Among 11 crystals of space group I-4m2, the search looks for a minimum direct gap of 3.13 eV, allowing 0.08 eV. Each candidate is calculated separately with vdW-DF-cx in SIESTA.

From earlier calculations, the mean nearest-neighbour distance is known for each candidate. The values are:

```
candidate  mean nearest-neighbour distance (Å)
Al3SbAs2                                2.5295
Sc2AlN3                                 2.0197
Sc2SnTe4                                2.9020
TiBN2Cl                                 1.7586
Al3As2P                                 2.4399
Y2AsPO8                                 1.7534
Sc2H2C                                  2.0229
AlGa2N3                                 1.9326
ZrBN2Cl                                 1.8036
HfBN2Cl                                 1.7956
Y2H2C                                   2.2006
```

Earlier results for crystals of space group I-4m2 show that those with a larger mean nearest-neighbour distance mostly have a smaller minimum direct gap. This guides the choice of candidates.

The search starts with ZrBN2Cl, which gives 2.72 eV. Below target, so the next candidate is Y2AsPO8, with a smaller mean nearest-neighbour distance of 1.7534 Å. It gives 3.90 eV. Above target, so the next candidate is HfBN2Cl, with a larger mean nearest-neighbour distance of 1.7956 Å. It gives 3.10 eV. The crystal meets the criterion, so no further candidate is needed. Total: three runs.